I looked for the biaxial strain in the (001) plane at which MgSiN2 (I-42d) has a volume per atom of 10.24 Å³, allowing 0.01 Å³ either way, using LDA in Quantum ESPRESSO 7.5. Please keep in mind that the runs are restricted to -3.6, -2.4, -1.2 and 0 %.

At 0 %, the first calculation gave 10.36 Å³.

With the result too high, I relied on the fact that stretching a crystal usually gives it more volume. That points towards -2.4 %, which gave 10.23 Å³. As this is within the tolerance, no further runs were needed. The search took two runs in total.